Among 11 crystals that contain germanium, the task is to find one with a minimum optical phonon frequency of 76.94 cm⁻¹, within 5.00 cm⁻¹. Candidates were run with PET-OMat-S+D3(BJ) in UPET 0.3.1, one by one. The bulk modulus of each candidate is known from earlier calculations and listed below.

| candidate | structure | bulk modulus (GPa) |
|---|---|---|
| Na3LiGe4 | Pnma | 24.65 |
| Ti3Pt3SiGe2 | I-4m2 | 165.37 |
| Zr2Pt2SiGe | R3m | 161.08 |
| Hf5GeN8 | Pm | 138.39 |
| Si2Ge3Sn | Imm2 | 65.26 |
| GeSn3Se6S2 | P-3m1 | 28.63 |
| SiGeO4 | Cmmm | 249.39 |
| GeSn3Se4S4 | P3m1 | 36.09 |
| GeSnSe3S | P3m1 | 42.27 |
| Zr3Ge3N8 | R3 | 57.52 |
| SiGe5N8 | R-3m | 226.99 |

Within crystals that contain germanium, the bulk modulus and the minimum optical phonon frequency have mostly risen together in earlier results: a higher bulk modulus, a higher minimum optical phonon frequency. That helps decide where to look.

First in line is Hf5GeN8. Its minimum optical phonon frequency is 67.74 cm⁻¹.

That is too low, so a crystal with a higher bulk modulus comes next: Zr2Pt2SiGe, with a bulk modulus of 161.08 GPa. It gives 76.19 cm⁻¹.

So this is the crystal we were after, and no further candidates need checking.